Finding the pressure that gives GaIn2BN4 (Cm) a chosen lattice parameter a

At what pressure does GaIn2BN4 (Cm) reach a lattice parameter a of 11.916 Å, to within 0.005 Å? Calculations with PBE in VASP 6.6.1 answer this. Only the settings 0, 2, 4 and 6 GPa are available for runs.

The first run, at 0 GPa, gives 11.926 Å. So far the result is too high, and we know that pressure usually shortens the lattice parameters. That points to 2 GPa as the next setting. It gives 11.899 Å. Since 0 GPa and 2 GPa are next to each other among the settings and the target of 11.916 Å lies between their results, there is nothing further to try. Neither is within the tolerance. The nearer result is 11.926 Å, for 0 GPa, and a straight line between the two reaches the target at about 0.7 GPa.